Identification of a crystal with a prescribed density among crystals of space group P3m1

Which of 12 crystals of space group P3m1 has a density of 3.57 g/cm³, within 0.30 g/cm³, is examined here with MACE-MPA-0 in MACE 0.3.16, the density being calculated for one candidate at a time. For all candidates the mean atomic mass is available beforehand, as given below.

| candidate | mean atomic mass (u) |
|---|---|
| MnFe2Ni | 56.33 |
| CoIrMo2 | 110.76 |
| ScAlO3 | 23.99 |
| Co3Ni3WMo | 79.08 |
| ZnCd2SeS2 | 72.22 |
| NbGeSnC | 74.06 |
| SrTiO3 | 36.70 |
| ScAlB2N4 | 18.70 |
| Mn3CdSe4 | 74.14 |
| Ti2GeSnC2 | 51.85 |
| Mg2Hg4SeS5 | 90.85 |
| GaSnPbH | 99.16 |

Among crystals of space group P3m1, a higher mean atomic mass has been found in earlier results to go mostly with a higher density, and the selection was guided accordingly.

The search is begun with Mn3CdSe4, giving 4.47 g/cm³. The value is too high, and ZnCd2SeS2, having a lower mean atomic mass of 72.22 u, is therefore examined. It gives 4.72 g/cm³. Against the expected trend, ZnCd2SeS2 gives a value further from the target. Evidently the mean atomic mass is not the sole factor, and further candidates are examined. To lower the result, a crystal with a lower mean atomic mass is selected: MnFe2Ni (56.33 u). Its calculation yields 8.46 g/cm³. For MnFe2Ni, the result departs from the target rather than approaching it, which shows that the mean atomic mass does not fully determine the outcome. The search proceeds. To lower the result, a crystal with a lower mean atomic mass is selected: ScAlB2N4 (18.70 u). Its calculation yields 3.43 g/cm³. This crystal meets the target within the tolerance and is thus the one being looked for.